Target lattice parameter c for Al3InO6 (R3): a search over share of Al replaced by Ga

Using the unnamed code with r2SCAN, the search determines the share of Al replaced by Ga at which the lattice parameter c of Al3InO6 (R3) equals 13.63 Å, within a tolerance of 0.02 Å. The available settings are 0, 33.3, 66.7 and 100 %, and runs at any other setting are not possible.

A first calculation at 33.3 % yields 13.33 Å. This is too low, and a single run does not show which way the setting should move, so a second run follows at 0 %. It gives 13.31 Å.

The previous step went in the wrong direction, so the workflow turns to 66.7 %, on the opposite side, where it obtains 13.63 Å. The result is within the tolerance, so the workflow accepts it and stops the search.